The aim here is to find which of 12 crystals with the half-Heusler structure that contain tin has a bulk modulus of 56.2 GPa within 3.0 GPa, calculating the bulk modulus with PBEsol in VASP for one candidate at a time.

Earlier calculations give the formation energy of every candidate, and these values are collected in the following table.

```
candidate  formation energy (eV/atom)
KInSn                          -0.076
YPdSn                          -0.892
MgAuSn                         -0.481
LuCdSn                         -0.173
ScPdSn                         -0.847
InAuSn                         -0.209
TiNiSn                         -0.594
TiPtSn                         -0.860
MgAgSn                         -0.202
LuZnSn                         -0.344
ZrPdSn                         -0.842
MgCuSn                         -0.204
```

The choice of candidates was guided by a trend seen earlier for crystals with the half-Heusler structure that contain tin: where the formation energy is higher, the bulk modulus is mostly lower.

Starting with ZrPdSn, the calculation yields 132.4 GPa. Being too high, the result leads to MgAgSn, a candidate with a higher formation energy of -0.202 eV/atom. Its calculation gives 64.7 GPa. A straight line through the last two results puts the target at a formation energy of about -0.122 eV/atom. Of the candidates left, KInSn comes nearest, at -0.076 eV/atom, and it gives 25.9 GPa. From a straight line through the last two results, the target should lie at a formation energy of about -0.174 eV/atom. Among the remaining crystals, LuCdSn, at -0.173 eV/atom, is closest and gives 57.0 GPa. This is the crystal the search was looking for, so no further candidates were examined.